### Search over strain along [100] under uniaxial stress for a target volume per atom in WMoO6 (P4/n)

This report covers a search for the strain along [100] under uniaxial stress that gives WMoO6 (P4/n) a volume per atom of 14.03 Å³ within 0.01 Å³, based on PET-OMat-S calculations in UPET. Runs can only be made at the following settings: -2.25, -1.5, -0.75 and 0 %.

A first run at 0 % gives a value of 14.11 Å³.

Status: the value is too high. It is known that stretching a crystal usually gives it more volume. Setting -0.75 % lies on the side this indicates, and its result is 14.03 Å³. The search ends here, since the result is close enough to the target. Total: two runs.